Determination of the biaxial strain in the (001) plane at which Hf3TiTe8 (P2/m) attains a specified mean nearest-neighbour distance

Calculations with PBE+D3(BJ) in GPAW are used to establish the biaxial strain in the (001) plane that gives Hf3TiTe8 (P2/m) a mean nearest-neighbour distance of 2.818 Å, to within 0.001 Å. Calculations are available only at the settings -1.5, -0.75, 0, +0.75 and +1.5 %.

Starting at 0 %, the calculation yields 2.828 Å.

A value that is too high has been obtained up to this point. Given that stretching a crystal usually moves its atoms apart, the next run is made at −1.5 %. The result is 2.818 Å. Agreement with the target within the tolerance is reached, and the search is closed, two runs having been made.